**Search for a target mean nearest-neighbour distance among crystals that contain cadmium**

We looked for a mean nearest-neighbour distance of 2.613 Å, within 0.030 Å, among 15 crystals that contain cadmium. One candidate at a time was calculated with SevenNet-0 in SevenNet 0.13.0.

The mean atomic mass of each candidate is already known and is listed below.

```
candidate,structure,mean atomic mass (u)
Cd2TeS,Cm,96.12
MgCd4HgS6,Cm,72.24
Cd3Br3ClF2,Fmm2,72.27
HfCdN2,P3m1,79.73
CdHg,R-3m,156.50
CdAuP3,C2/m,80.46
Zn3Cd2O5,R3m,50.10
CdTiO3,cubic perovskite,41.65
ZnCdSeS,P3m1,72.21
HfCd2SnO6,I4/m,61.80
MnCdS2,P3m1,57.87
ZnAl4CdO8,F-43m,29.55
MgCd2S3,P3m1,57.55
CdCO3,R-3c,34.48
MgCdSn2O6,R3,47.01
```

Earlier results for crystals that contain cadmium show that those with a higher mean atomic mass mostly have a larger mean nearest-neighbour distance. This trend guides the choice of candidates.

Zn3Cd2O5 was calculated first and gave a mean nearest-neighbour distance of 2.037 Å. The last result fell short of the target. We therefore moved to a higher mean atomic mass and calculated Cd2TeS (96.12 u), obtaining 2.645 Å. From the last two results, a linear estimate puts the target at a mean atomic mass of roughly 93.70 u. Among those left, CdAuP3 is nearest with 80.46 u. It yielded 2.328 Å. After three runs, no candidate met the search criterion. The values obtained, together with the selection rule, place the mean atomic mass of the sought crystal between 80.46 u and 96.12 u. No remaining untested crystal has a mean atomic mass in that range. The nearest value, 2.645 Å, was obtained for Cd2TeS.